A target band gap of 1.299 eV, with a tolerance of 0.010 eV, is set for YGa2N3 (Cm). The required pressure is located by calculations with PBEsol in VASP. Only the settings 0, 2.5, 5 and 7.5 GPa are available for runs.

The first run, at 0 GPa, gives 1.161 eV. 2.5 GPa was chosen next and gave 1.217 eV. It was selected because the first run, made at an extreme setting, gave a value that was too low, which leaves only the settings on one side. A linear estimate from the last two runs places the target at about 6.2 GPa. The run is made at 5 GPa, the nearest available setting, and gives 1.273 eV. As the last step fell short, the search continues in the same direction at 7.5 GPa, where 1.332 eV is found. The search ends without a setting being found. The results for 5 GPa and 7.5 GPa, which are neighbours among the available settings, enclose 1.299 eV, yet both lie outside the tolerance. 5 GPa comes closest, at 1.273 eV. By linear interpolation, 1.299 eV would be reached at about 6.1 GPa.

The table below lists every run described above, in the order performed.

| pressure (GPa) | band gap (eV) |
|---|---|
| 0 | 1.161 |
| 2.5 | 1.217 |
| 5 | 1.273 |
| 7.5 | 1.332 |